**The biaxial strain in the (0001) plane at which Co2Ni3Si10 (R-3m) reaches a given in-plane stress**

To find the biaxial strain in the (0001) plane at which Co2Ni3Si10 (R-3m) has an in-plane stress of 2.51 GPa (within 0.60 GPa), calculations were run with PBEsol using VASP. Within this data set, results can only be looked up at -1.6, -0.8, +0.8 and +1.6 %.

The first setting tried is −0.8 %, and the result is −2.93 GPa. At this point the value is too low. The search continues on the side given by the fact that more stretching needs more tensile stress, which leads to +1.6 % and a result of 5.07 GPa. Following a straight line through the two most recent runs, the target would be met at roughly +0.83 %. At +0.8 %, the nearest setting, the result is 2.63 GPa. That lies close enough to the target of 2.51 GPa, so no further runs are needed.